## Al4Co2PtRu (Cmmm): choosing the biaxial strain in the (001) plane to obtain a given density

We seek the biaxial strain in the (001) plane at which Al4Co2PtRu (Cmmm) attains a density of 9.017 g/cm³, within 0.006 g/cm³, using LDA calculations in SIESTA. Calculations are, however, available only at -1.5, -1, -0.5 and 0 %, so the answer must be drawn from these settings alone.

The calculation at -1 % returns 8.977 g/cm³. -1.5 % is the setting taken next. The reasoning is straightforward: the value is at present too low, and stretching a crystal usually lowers its density. At -1.5 % the calculation gives 9.020 g/cm³.

As this is within the tolerance of the target, the search is complete, having required two runs in all. Interpolation indicates that exactly 9.017 g/cm³ lies at about -1.465 %.